Finding the right minimum direct gap among crystals that contain sulfur

Which of 11 crystals that contain sulfur has a minimum direct gap of 2.3 eV, within 0.1 eV? We calculate the minimum direct gap for one candidate at a time with LDA in Quantum ESPRESSO. The geometries were taken from an earlier relaxation carried out with PBE.

We already know the mean atomic mass of each candidate, collected in the table below.

| candidate | structure | mean atomic mass (u) |
|---|---|---|
| ZnCdSeS | Pmm2 | 72.2 |
| Ge5Te3SeS | Cm | 85.7 |
| Zn8Te3Se3S2 | Pm | 75.4 |
| Hf4SeS7 | R3m | 84.8 |
| HgSO4 | F-43m | 49.4 |
| Mg2HgS3 | P6_3mc | 57.6 |
| Pb5Te4S | I4/mmm | 157.8 |
| Al2SeS | Pmn2_1 | 41.2 |
| Cd4HgS5 | I-4m2 | 81.1 |
| Mg2SeS | R3m | 39.9 |
| HfSnS4 | I-4 | 70.9 |

Among crystals that contain sulfur, earlier results indicate that the mean atomic mass and the minimum direct gap tend to move in opposite directions. This is used to guide the choice.

The search opens with HgSO4, and its minimum direct gap is 1.5 eV. The value falls short, so we move to Mg2SeS, with a lower mean atomic mass of 39.9 u, and obtain 2.4 eV. That meets the target: Mg2SeS gives 2.4 eV, after two runs in total.